# Identifying a crystal with the target effective hole mass among crystals that contain scandium

We search 12 crystals that contain scandium for an effective hole mass of 2.157 mₑ, within 0.070 mₑ, with one mBJ calculation in VASP per candidate. Before the calculations, each structure was relaxed with r2SCAN.

Earlier calculations give the following values of band gap for the candidates.

| candidate | structure | band gap (eV) |
|---|---|---|
| Sc2AsPO8 | I-4m2 | 5.320 |
| Sc4AlInN6 | C2/m | 1.916 |
| Sc2AlGaS6 | Cm | 1.423 |
| LaScZnO4 | I4mm | 1.276 |
| LaSc3O6 | Imm2 | 4.252 |
| ScCu3Se3 | R-3 | 1.190 |
| Y6Sc4GaInN12 | C2/m | 1.432 |
| ScInO3 | P6_3/mmc | 3.895 |
| ScAlSnPbO6 | R3 | 3.453 |
| Sc2AlGa2N5 | C2/m | 2.194 |
| Sc4GaIn3N8 | Pm | 2.159 |
| ScPdAs | half-Heusler | 0.520 |

Earlier results for crystals that contain scandium show that those with a larger band gap mostly have a larger effective hole mass, which guides the choice.

We start with Y6Sc4GaInN12, whose effective hole mass comes out as 0.531 mₑ. The value falls short of the target, so ScAlSnPbO6, with a larger band gap of 3.453 eV, comes next and gives 2.109 mₑ. This is the crystal sought, and the search ends.